Searching crystals that contain gallium for a chosen mean nearest-neighbour distance

Here are 15 crystals that contain gallium. We want one whose mean nearest-neighbour distance comes to 2.48 Å, within 0.03 Å. Candidates are calculated one after another with PBE in VASP 6.6.1. Before any calculation, the mean atomic mass of every candidate is at hand:

```
candidate    structure  mean atomic mass (u)
GaIn3P4          P-4m2                 67.26
GaAl3As4            Pm                 56.29
AlGaIn2O4        P-6m2                 48.79
ScGaCu2O4        P-31m                 38.22
Al5GaAsP5           Cm                 36.20
YAlGa4N6          P3m1                 39.90
GaCu3Ag3Sb         R3m                 88.22
GaTlSe2           I222                108.01
Zn3Ga2Pt3           Pm                115.10
AlGa2InS6           R3                 47.36
CaGa4O7           C2/c                 35.91
ScGaO3          I4/mcm                 32.54
MgMn6Ga3As3      P-6m2                 60.61
Al2GaInP4        P-4m2                 45.30
AlGaIn2Sb4          P1                101.67
```

Past calculations on crystals that contain gallium point to a trend. A higher mean atomic mass mostly comes with a larger mean nearest-neighbour distance. This guides the choice of candidates.

1. The first calculation is for Zn3Ga2Pt3. It yields 2.61 Å.
2. This is above the target. A candidate with a lower mean atomic mass should help, and AlGaIn2Sb4 has one, at 101.67 u. Its result is 2.74 Å.
3. Against expectation, the result for AlGaIn2Sb4 drifts away from the target. So the mean atomic mass is only part of the picture. The search carries on. A crystal with a lower mean atomic mass was needed after this high value, and GaIn3P4, at 67.26 u, was calculated, giving 2.52 Å.
4. A straight line through the last two results puts the target at a mean atomic mass of about 61.00 u. Of the candidates left, MgMn6Ga3As3 comes nearest, at 60.61 u. It gives 2.56 Å.
5. The guide misleads here. The result for MgMn6Ga3As3 moved away from the target, showing that the mean atomic mass is not everything. We keep going. Being too high, this points towards a lower mean atomic mass. The candidate GaAl3As4, with a mean atomic mass of 56.29 u, gives 2.48 Å.

That result is close enough to the target of 2.48 Å. The search ends with this crystal.